We search 16 crystals of space group P4/mmm for a bulk modulus of 111.11 GPa. The tolerance is 7.00 GPa. Candidates are calculated one after the other with SevenNet-l3i5 in SevenNet. The table lists the volume per atom of each candidate, taken from earlier calculations.

| candidate | volume per atom (Å³) |
|---|---|
| KLaHf2Se6 | 28.18 |
| YScN2 | 13.32 |
| ScGaN2 | 10.85 |
| Al2CoIr | 12.52 |
| SrHf2PbO6 | 14.28 |
| TiTaMo6 | 16.10 |
| Ba2GePbO6 | 14.67 |
| Ti2MnRu | 14.16 |
| CaSn2PbO6 | 13.75 |
| Sr2MnAlO6 | 11.47 |
| SrNb2PbO6 | 13.77 |
| Cs2HgPbF6 | 22.02 |
| Rb2Zr2O5 | 17.35 |
| RbKBr2 | 35.08 |
| NbSeF2 | 21.50 |
| Ba3Zr2HfO9 | 15.22 |

The choice follows a trend from earlier results for crystals of space group P4/mmm: where the volume per atom is larger, the bulk modulus is mostly lower.

The first candidate is Ti2MnRu. Its bulk modulus comes out at 176.94 GPa. This is too high, so a crystal with a larger volume per atom is next: NbSeF2, with 21.50 Å³. It gives 97.64 GPa. Since this is too low, a crystal with a smaller volume per atom is taken next: Rb2Zr2O5, with a volume per atom of 17.35 Å³, which gives 86.81 GPa. Rb2Zr2O5 breaks the rule of thumb. Its result lies further from the target. Other factors besides volume per atom matter. The search continues. Since the value is too low, we try Ba2GePbO6. Its volume per atom of 14.67 Å³ is smaller. The result is 109.09 GPa. This crystal is the one sought, and the search stops.